# Pressure needed for a chosen change in volume per atom in InPd (CsCl type)

The aim here is to find the pressure at which InPd (CsCl type) has a change in volume per atom of -7.2 %, give or take 0.3 %. Each run uses PET-MAD-S 1.6 in UPET 0.3.1. The available settings are limited to 2.5, 5, 7.5 and 10 GPa.

The search opens with a run at 7.5 GPa. The result is -5.7 %. That is above the target, and a single run does not show which way to move, so a second run is made at 10 GPa. It gives -7.2 %. That falls within tolerance, which finishes the search in two runs.